Target: band gap of GaAlN2 (P3m1) equal to 4.093 eV ± 0.007 eV, varying the biaxial strain in the (0001) plane. Method: HSE06@PBE, run in GPAW. Structures: relaxed with PBE prior to these calculations. Only the settings -2.4, -1.6, -0.8 and 0 % can be computed.

A first calculation at 0 % returns 3.986 eV. With -0.8 %, the next run gives 4.045 eV. This setting was chosen because the first run, made at the outermost available setting, gave a value below the target, which leaves settings on one side only. From the last two runs a linear estimate gives about -1.45 %, so the next run is at -1.6 %, the nearest setting to it. It returns 4.090 eV. The tolerance is met, and no further runs are needed. The search took three runs.